To find the strain along [111] under uniaxial stress at which the maximum zone-centre phonon frequency without LO shift of MgAl2O4 (spinel) comes to 768 cm⁻¹, give or take 1 cm⁻¹, I did a series of r2SCAN+D3(BJ) runs in the unnamed plane-wave code. The only settings available for runs are -1.2, 0, +1.2 and +2.4 %.

The first run, at 0 %, gives 778 cm⁻¹. That is too high, and one run does not show which way to go, so I tried +1.2 %. It gives 772 cm⁻¹.

Drawing a straight line through the last two results puts the target near +2.0 %. So next is +2.4 %, giving 766 cm⁻¹. The search ends without a match. The target of 768 cm⁻¹ lies between the results for +1.2 % and +2.4 %, which are neighbouring settings, but neither is within the tolerance. The closest is +2.4 %, with 766 cm⁻¹. A straight line between the two results reaches the target at about +2.0 %.